This search looked for the pressure that gave TiNbPb2O6 (P4/mmm) a mean nearest-neighbour distance of 2.1788 Å, within 0.0040 Å. The mean nearest-neighbour distance was calculated with SevenNet-0, using SevenNet. Calculations could be done only for the settings 0, 5, 10, 15 and 20 GPa, and no values between or beyond these were available.

I started at 5 GPa, which gave 2.1574 Å. At this point the value was too low. From physics, pressure usually brings the atoms closer together. Following this, 0 GPa was run next and gave 2.1809 Å. This result was close enough to the target of 2.1788 Å, and the search was stopped after two runs. Interpolating between the runs, exactly 2.1788 Å would have been reached at about 0.45 GPa.